We search for the pressure that brings the mean nearest-neighbour distance of RbIn2MoF6 (Fm-3m) to 2.3439 Å ± 0.0030 Å. All runs use MACE-MPA-0 in MACE. Runs are possible only at 0, 2, 4, 6 and 8 GPa.

At 0 GPa, the first run gives 2.3996 Å. The current result is too high. It is known that pressure usually brings the atoms closer together. This points to 4 GPa, which gives 2.3601 Å. Drawing a straight line through the last two results gives about 5.6 GPa. At 6 GPa, the nearest setting, the result is 2.3448 Å. That is close enough to 2.3439 Å. No further runs are needed.